# A target density among crystals that contain oxygen

To find a crystal with a density of 2.097 g/cm³, within 0.080 g/cm³, among 9 crystals that contain oxygen, we calculate the density of the candidates one by one, with MACE-MPA-0 in MACE 0.3.16. The mean atomic mass is already known for each candidate, as listed below.

| candidate | structure | mean atomic mass (u) |
|---|---|---|
| TiIrO4 | Cmmm | 50.68 |
| RhRuO4 | P2_1/c | 44.66 |
| MgCu6O7 | C2/m | 36.97 |
| YScAl2O6 | I-42m | 28.38 |
| Li2SO4 | P2_1/c | 15.71 |
| Mn2AlAgO6 | P4/mmm | 34.07 |
| LaYCu2Te2O2 | P4mm | 80.26 |
| ZnCdNiO3 | Imm2 | 47.41 |
| KLaNbRuO6 | F-43m | 46.80 |

In earlier results for crystals that contain oxygen, the mean atomic mass and the density mostly rise together: a higher mean atomic mass tends to come with a higher density. This informs which candidate we take.

Our first choice is KLaNbRuO6. The result is 6.007 g/cm³.

That is too high, so we turn to a crystal with a lower mean atomic mass: Li2SO4, whose mean atomic mass is 15.71 u. It gives 2.096 g/cm³.

The search is complete after two runs, since this crystal meets the requirement.